Finding the biaxial strain in the (001) plane that gives BaNi2As2 (C2/m) the wanted mean nearest-neighbour distance

Goal: find the biaxial strain in the (001) plane at which the mean nearest-neighbour distance of BaNi2As2 (C2/m) is 2.555 Å, give or take 0.002 Å. The calculations are done with PBE in VASP 6.6.1. Only a fixed set of settings is available for runs, namely -2, -1, 0, +1 and +2 %.

At +2 %, the first calculation gives 2.587 Å. So far the result is too high. The physics helps here: stretching a crystal usually moves its atoms apart. Following that, we go to 0 %, which gives 2.571 Å. A linear estimate from the last two runs gives about −2.0 %. The nearest setting we can use is −2 %, and it gives 2.556 Å. That lands within the tolerance, so we are done after three runs.